## Finding the biaxial strain in the (110) plane that gives CaHg (CsCl type) a wanted density

The aim is to find the biaxial strain in the (110) plane at which CaHg (CsCl type) has a density of 7.46 g/cm³, to within 0.01 g/cm³. Runs are made with PBEsol in VASP. The calculations are limited to 0, +1, +2 and +3 %, and no other settings are possible.

We start at 0 % and obtain 7.75 g/cm³.

Current value: too high. Because stretching a crystal usually lowers its density, the search moves toward +2 %. Result: 7.55 g/cm³.

A linear estimate through the two latest runs points to about +2.9 %. Taking the nearest setting, +3 %, we obtain 7.46 g/cm³.

The result falls within the tolerance. No further runs are needed.